## Target minimum direct gap for Ge4TeSeS2 (Pm): search over the biaxial strain in the (001) plane

At which biaxial strain in the (001) plane does the minimum direct gap of Ge4TeSeS2 (Pm) reach 0.939 eV, within 0.010 eV? We answer this with r2SCAN calculations in GPAW 26.7.0. Relaxation of the structures was done earlier with rev-vdW-DF2, not with the method used here. Only the settings -2, -1, 0, +1 and +2 % can be used.

First run: 0 %, giving 0.899 eV.
This is too low. One run does not show which way to go, so a second run is made at -2 %. It gives 0.761 eV.
A linear estimate from the last two runs puts the target near +0.6 %. We run at +1 %, the closest setting, and get 0.936 eV.
This value is within the tolerance of the target. The search took three runs in total.